## Adjusting pressure to reach a chosen mean nearest-neighbour distance in HfNiSi2 (Pmma)

This workflow looks for the pressure that brings the mean nearest-neighbour distance of HfNiSi2 (Pmma) to 2.415 Å, allowing a deviation of 0.002 Å, and answers the question with PBE calculations in VASP. Calculations are limited to a fixed set of settings, namely 0, 3, 6 and 12 GPa.

The initial run is made at 6 GPa and returns 2.428 Å.

The latest result is too high. The next setting is taken from the side indicated by the fact that pressure usually brings the atoms closer together, so the search proceeds to 12 GPa, where the value is 2.416 Å.

This meets the target within the allowed tolerance, and the search ends with two runs in total.